Searching crystals of space group R-3c for a wanted Young's modulus

We looked for a crystal among 12 crystals of space group R-3c whose Young's modulus is 289 GPa, with a tolerance of 10 GPa. Each candidate was calculated in turn with PET-OMat-S in UPET.

The table below lists the mean nearest-neighbour distance of each candidate, taken from earlier calculations.

| candidate | mean nearest-neighbour distance (Å) |
|---|---|
| Al2O3 | 1.873 |
| Co3C | 1.876 |
| VBO3 | 1.523 |
| NbAl5 | 2.767 |
| AlBO3 | 1.500 |
| InBO3 | 1.550 |
| Al5Cu | 2.768 |
| Al2Se3 | 2.551 |
| Ru2O3 | 2.050 |
| Pd2RuBi3 | 2.793 |
| Ga2S3 | 2.418 |
| Al5Ru | 2.726 |

Among crystals of space group R-3c, earlier results show that a lower Young's modulus is mostly found where the mean nearest-neighbour distance is larger. This guided our choice. For Al5Cu, our first candidate, we get a Young's modulus of 34 GPa. The result is too low. InBO3, with a mean nearest-neighbour distance of 1.550 Å, is a candidate with a smaller mean nearest-neighbour distance, and it gives 181 GPa. This is too low, so next we tried a crystal with a smaller mean nearest-neighbour distance: AlBO3, whose mean nearest-neighbour distance is 1.500 Å. It gives 312 GPa. The value is above the target, so we picked VBO3, which has a larger mean nearest-neighbour distance (1.523 Å). Its result is 208 GPa. We made four runs in total and did not find the crystal we were after. From what we have seen so far, and following the rule that guided the search, its mean nearest-neighbour distance should be somewhere between 1.500 Å and 1.523 Å. Unfortunately, no candidate we have not tried yet lies between those two values. The best we managed was 312 GPa, for AlBO3.